Tuning the shortest interatomic distance of InAs (zinc blende) by biaxial strain in the plane normal to [001]

The biaxial strain in the plane normal to [001] required for InAs (zinc blende) to have a shortest interatomic distance of 2.696 Å, within a tolerance of 0.002 Å, is found through a series of PBE calculations in the unnamed code. Runs can be carried out at -3, -2.5, -2, -1.5, -1, -0.5, 0, +0.5, +1 and +2 %, and at no other setting.

A first calculation at −3 % yields 2.654 Å.

The value obtained so far is too low. Since stretching a crystal usually moves its atoms apart, the next run uses −2 %, which gives 2.662 Å.

By a linear estimate through the last two points, the target lies at about +2.25 %. The next run therefore uses +2 % and gives 2.696 Å.

This is within the tolerance, and the search ends after three runs.